## Target volume per atom in crystals that contain caesium: a candidate search

The search is for a crystal among 12 crystals that contain caesium whose volume per atom is 20.93 Å³ within 0.80 Å³. Calculations with r2SCAN in GPAW 26.7.0 are done for one candidate at a time. For each candidate, the mean atomic mass is already available:

```
candidate                  mean atomic mass (u)
CsGeIBr2 (P4/mmm)                         98.45
CsNa2Sb (Heusler)                         75.16
Cs2ZrPCl (P-6m2)                          84.69
CsCu2Br3 (Cmcm)                           83.29
CsNaBeF4 (P6_3)                           34.41
CsPbIF2 (P4/mmm)                         101.00
Cs2AgSbI6 (Fm-3m)                        125.69
CsTlBr3 (Fm-3m)                          115.40
CsClO4 (F-43m)                            38.73
Cs2TeBr6 (Fm-3m)                          96.98
CsPbF3 (cubic perovskite)                 79.42
CsNa2Bi (Heusler)                         96.97
```

Among crystals that contain caesium, mean atomic mass and volume per atom mostly rise together according to earlier results. This trend was used to pick the next candidate.

For CsTlBr3, taken as the first candidate, 39.86 Å³ is obtained.

This is too high, so a crystal with a lower mean atomic mass is taken next: CsClO4, with a mean atomic mass of 38.73 u. It gives 20.41 Å³.

This crystal is thus the one that was sought, found after two runs.